This search goes through 13 crystals that contain aluminium to find one whose volume per atom is 16.901 Å³, within 0.700 Å³. Candidates are run one at a time with PBE in GPAW 26.7.0.

Each candidate's mean atomic mass is known in advance. The values are:

```
candidate	mean atomic mass (u)
Y2AlN3 (I4/mmm)	41
AlGa5As6 (P31m)	69
NaAlO2 (Pna2_1)	20
AlSb (zinc blende)	74
AlGaBiAs (Pmm2)	95
AlCuRu (half-Heusler)	64
Al2CdPd (Heusler)	68
HfAl2PbO6 (R32)	54
Al2O3 (R-3c)	20
HgAl2Se4 (spinel)	81
TiTa2Al9 (Fmmm)	54
AlMo6Sn (Pm-3)	90
Al5Cu2Ag2Rh (Cm)	58
```

To choose the next candidate, the workflow relies on earlier results for crystals that contain aluminium: in these, a higher mean atomic mass mostly comes with a larger volume per atom. The first candidate is AlGaBiAs, and its volume per atom comes out as 28.240 Å³. The target lies below this result, so the search continues with HfAl2PbO6, which has a lower mean atomic mass of 54 u. It yields 10.781 Å³. From a straight line through the last two points, the target should lie near a mean atomic mass of 68 u. Among the remaining candidates, Al2CdPd (68 u) is closest, and it yields 16.780 Å³. That settles it after three runs: this crystal is the one we were looking for.